This search looks for a formation energy of -2.31 eV/atom, within 0.09 eV/atom, among 12 crystals of 5 elements, calculating one candidate at a time with SevenNet-l3i5 in SevenNet.

The volume per atom of every candidate is known from earlier calculations:

| candidate | volume per atom (Å³) |
|---|---|
| YSc3AlInAs6 (Pmm2) | 21.803 |
| BaSrZrHfO6 (P2/m) | 14.731 |
| ZnAg2GeSe2S2 (Fmm2) | 23.880 |
| Zn2Hg2TeSe2S (R3m) | 27.582 |
| Al2GaCd3Bi3Te3 (Cm) | 34.973 |
| ZnCu2GeSe2S2 (Fmm2) | 20.744 |
| Sr2Ti2Sb2OF2 (I4/mmm) | 20.121 |
| Ga4In2Sb4AsP (Pm) | 29.046 |
| ZrHfSi2Ge4O16 (C2/m) | 10.035 |
| AlGa3In2Sb3As3 (P1) | 28.730 |
| Li4Ti2SiSnO10 (P-4m2) | 11.440 |
| Ba5SrGaBiO2 (Pmm2) | 33.266 |

Earlier results for crystals of 5 elements show that a larger volume per atom mostly goes with a higher formation energy. This guides the choice. The first run, on YSc3AlInAs6, yields -0.90 eV/atom. A smaller volume per atom should lower the result, so Li4Ti2SiSnO10 (11.440 Å³) follows and gives -2.45 eV/atom. Since the result lies below the target, BaSrZrHfO6 comes next, with a larger volume per atom of 14.731 Å³. Its value is -3.29 eV/atom. The result for BaSrZrHfO6 moved away from the target, against the rule of thumb, so the volume per atom is not all that counts. The search goes on. Since the result lies below the target, ZnCu2GeSe2S2 comes next, with a larger volume per atom of 20.744 Å³. Its value is -0.40 eV/atom. Too high, so the search moves to a smaller volume per atom and takes Sr2Ti2Sb2OF2 (20.121 Å³), which yields -2.27 eV/atom. This crystal is the one sought, and the search ends.